This search looks for the biaxial strain in the (100) plane that gives CaClF (P4/nmm) a mean nearest-neighbour distance of 2.5600 Å, within 0.0009 Å. All runs use PBE in Quantum ESPRESSO 7.5. The available settings are 0, +1.2, +2.4 and +3.6 %, and no others can be run.

Our first run is at 0 %, with a result of 2.5732 Å.

With the first run at one end of the range and its value too high, the remaining choices all lie on one side. Running +2.4 % gives 2.5605 Å.

The target of 2.5600 Å is met within the tolerance, and the search ends here.